For SnSeS (P3m1), we search for the strain along [11-20] under uniaxial stress that yields a maximum zone-centre phonon frequency without LO shift of 302 cm⁻¹ within 1 cm⁻¹, running PBE+D3(BJ) calculations in the unnamed plane-wave code. Runs are available at 0, +1.2, +2.4 and +3.6 % and at no other settings.

At 0 %, the first calculation yields 306 cm⁻¹. With the first run at the edge of the range and its value too high, every remaining candidate lies on one side. The search turns to +2.4 % and obtains 300 cm⁻¹. The linear estimate from the last two runs points to about +1.6 %. We run the nearest available setting, +1.2 %, and obtain 303 cm⁻¹. This value, 303 cm⁻¹ at +1.2 %, meets the target, and the search stops.